We want a crystal with a minimum direct gap of 0.67 eV, to within 0.02 eV, from a list of 8 films that contain nitrogen. The calculations, with PBEsol in VASP 6.6.1, go one candidate at a time. Earlier calculations already provide the mean nearest-neighbour distance of each candidate, as listed below.

| candidate | crystal structure | film | mean nearest-neighbour distance (Å) |
|---|---|---|---|
| B10As2P3N5(11-20) | – | 7 Å, As at the surface | 1.64 |
| Si2N2O(110) | Cmc2_1 | 9.4 Å | 1.66 |
| Sc3InN4(010) | C2/m | 8.0 Å | 2.14 |
| In3AsPN(11-20) | P3m1 | 6.0 Å | 2.34 |
| LiMgN(101) | P4_2/mmc | 5.8 Å | 2.08 |
| Li3N(10-10) | P6/mmm | 15.6 Å | 2.00 |
| InAlN2(11-20) | R3m | 5.0 Å | 1.90 |
| NaLiAsPN4(100) | I-4 | 9.9 Å | 1.79 |

In earlier results for films that contain nitrogen, the mean nearest-neighbour distance and the minimum direct gap have mostly moved in opposite directions, so that a larger mean nearest-neighbour distance meant a smaller minimum direct gap. The search follows this trend. We start with NaLiAsPN4(100). Its minimum direct gap is 1.27 eV. The result is above the target. Turning to a crystal with a larger mean nearest-neighbour distance, we pick InAlN2(11-20) (1.90 Å) and get 0.66 eV. This is close enough to the target of 0.67 eV, so this crystal is the one the search was looking for, found after two runs.